An estimated Vickers hardness of 4.4 GPa, within 0.1 GPa, is wanted from one of 11 crystals that contain phosphorus. Calculations with GFN1-xTB in tblite test the candidates one after another. We already know the volumes per atom from earlier calculations. They are:

| candidate | structure | volume per atom (Å³) |
|---|---|---|
| Al4Ga2As5P | P3m1 | 22.276 |
| B6SbAsP4 | C222 | 12.842 |
| Al4GaInAs4P2 | Pmm2 | 22.382 |
| Al2Ga6As7P | Cm | 23.195 |
| In8As5P3 | Pm | 27.454 |
| In3As2P | P6_3mc | 27.523 |
| Al3Ga3AsP5 | Cm | 21.992 |
| Al2Ga2SbAs2P | Ama2 | 23.472 |
| AlInP2 | R3m | 23.791 |
| AlGa2In3P6 | P3m1 | 24.026 |
| Al2AsP | Pm | 21.442 |

Among crystals that contain phosphorus, those with a larger volume per atom mostly have a lower estimated Vickers hardness, according to earlier results. The search follows this.

Starting with Al2Ga2SbAs2P, we obtain 3.9 GPa.

Since the value is too low, the next candidate has a smaller volume per atom. That is Al2Ga6As7P, with 23.195 Å³. Its result is 4.4 GPa.

So this crystal is the one. The search took two runs.